**Which pressure gives Ba3WS6 (Fm-3m) the wanted density**

The question here is which pressure brings the density of Ba3WS6 (Fm-3m) to 4.744 g/cm³, within 0.020 g/cm³. I ran r2SCAN in VASP 6.6.1 to find it. The available runs cover 0, 1.5, 3 and 4.5 GPa and nothing in between.

I start at 0 GPa and get 4.506 g/cm³. With the value too low, I used what is known from physics: pressure raises the density. That pointed me to 3 GPa, and the run gave 4.741 g/cm³. That is within the tolerance, so I ended the search here after two runs.